**Matching a required work function within films that contain oxygen**

This memo records a search among 10 films that contain oxygen for a work function of 7.07 eV within 0.08 eV, calculating one candidate at a time with PBEsol in the unnamed plane-wave code. Mean nearest-neighbour distance for each candidate, from earlier calculations:

| candidate | crystal structure | film | mean nearest-neighbour distance (Å) |
|---|---|---|---|
| ZrO(10-10) | P-62m | 16.7 Å | 2.17 |
| LaBiTe2O(110) | P4/nmm | 6.4 Å | 2.68 |
| AlWO4(010) | P2_1/c | 4.5 Å | 1.81 |
| Mg4NiO5(100) | C2/m | 8.6 Å | 1.98 |
| RuWO4(010) | – | 14 Å, O at the surface | 1.94 |
| TiNbO4(100) | – | 13 Å, O at the surface | 1.91 |
| Nb2VWO8(010) | Cmm2 | 10.2 Å | 1.93 |
| Co2As2O7(110) | C2/m | 5.0 Å | 1.76 |
| Hf2CO(10-10) | R-3m | 3.7 Å | 2.09 |
| NiAsO4(100) | I4_1md | 9.3 Å | 1.82 |

Guide for films that contain oxygen: a larger mean nearest-neighbour distance mostly means a smaller work function, according to earlier results. LaBiTe2O(110) is calculated first. Its work function is 3.52 eV. The result is below the target, so the next candidate has a smaller mean nearest-neighbour distance: NiAsO4(100), at 1.82 Å. It gives 7.06 eV. This crystal satisfies the requirement, so no further candidates are checked. Total: two runs.